### Matching a chosen volume per atom within a set of crystals that contain cadmium

We calculate the volume per atom of 11 crystals that contain cadmium with PET-OMat-S in UPET 0.3.1, one candidate at a time, until one comes within 0.700 Å³ of 17.916 Å³. Each candidate's mean atomic mass is available from the outset and is listed below.

| candidate | structure | mean atomic mass (u) |
|---|---|---|
| In2CdS4 | I-42m | 67 |
| CdCl2 | Pnnm | 61 |
| Mg2Zn5CdS8 | R3m | 47 |
| MgCd5Te4Se2 | P3m1 | 105 |
| CdSnSb2 | I-42d | 119 |
| Ta3Cd2 | P4/mbm | 154 |
| GaCd2AgSe4 | I-42m | 90 |
| CsRbCd2F6 | Fm-3m | 56 |
| BaCd3Se4 | Pm-3m | 99 |
| Cd7Te5Se2 | R3m | 113 |
| Zn2CdSnO4 | Amm2 | 53 |

For crystals that contain cadmium, earlier calculations suggest that mean atomic mass and volume per atom tend to rise together. The choice of the next candidate follows this trend. Our first calculation is for BaCd3Se4, with a result of 27.956 Å³. Above target. Going to a lower mean atomic mass, we calculate Zn2CdSnO4 (53 u) and get 15.932 Å³. The last two results, joined by a straight line, point to a mean atomic mass near 61 u. Running CdCl2, whose mean atomic mass of 61 u is the nearest among those left, gives 26.130 Å³. From the last two results, a linear estimate gives a mean atomic mass of about 55 u. CsRbCd2F6, at 56 u, is the closest remaining candidate, and the calculation gives 18.623 Å³. Summary of the search: the results so far, together with the rule that steered it, place the wanted mean atomic mass between 53 u and 56 u. None of the candidates left untried falls within those bounds, so the search ends with no match. The closest value came from CsRbCd2F6, at 18.623 Å³.